## Among crystals of space group P4/mmm that contain tin: finding a crystal with a given shear modulus

Among 9 crystals of space group P4/mmm that contain tin, we looked for one with a shear modulus of 40 GPa, within 3 GPa. The shear modulus was calculated with PBEsol in VASP, candidate by candidate. Each candidate had a volume per atom from previous calculations. These values are listed below.

```
candidate	volume per atom (Å³)
Cd3SnS4	20.650
AgPd2Sn	16.351
Cd3SnSe4	23.276
SnPbF4	16.634
Cd3SnTe4	27.928
Sr2HfSnO6	13.581
NaSn	25.253
NiAuSn4	22.311
Sr2ZrSnO6	13.761
```

Among crystals of space group P4/mmm that contain tin, a larger volume per atom had mostly gone with a lower shear modulus in earlier results. We used this to choose.

A first calculation on NiAuSn4 gave a shear modulus of 13 GPa. Below the target. A crystal with a smaller volume per atom was needed. We took SnPbF4 (16.634 Å³), which gave 23 GPa. That was too low. So a crystal with a smaller volume per atom came next: Sr2ZrSnO6, with 13.761 Å³. It gave 93 GPa. A straight line through the last two results put the target at a volume per atom of about 15.936 Å³. Of the crystals left, AgPd2Sn came nearest, with 16.351 Å³. It gave 40 GPa. The crystal matched the target. We stopped here.